Target: a mean nearest-neighbour distance of 2.7014 Å for GeBi2Te2S2 (Imm2), within 0.0009 Å. The setting varied is pressure, and the mean nearest-neighbour distance is calculated with vdW-DF-cx using SIESTA. Only the following settings can be checked: 0, 2, 4 and 6 GPa.

The first run, at 0 GPa, gives 2.7041 Å. The value so far is too high. Since pressure usually brings the atoms closer together, the next run moves to 4 GPa, which gives 2.6942 Å. On a linear estimate the target lies at about 1.1 GPa. Running at the nearest available setting, 2 GPa, yields 2.6997 Å. No available setting meets the target. Neighbours 0 GPa and 2 GPa bracket 2.7014 Å, yet both miss the tolerance. Closest: 2 GPa, at 2.6997 Å. Linear interpolation puts the target at about 1.2 GPa.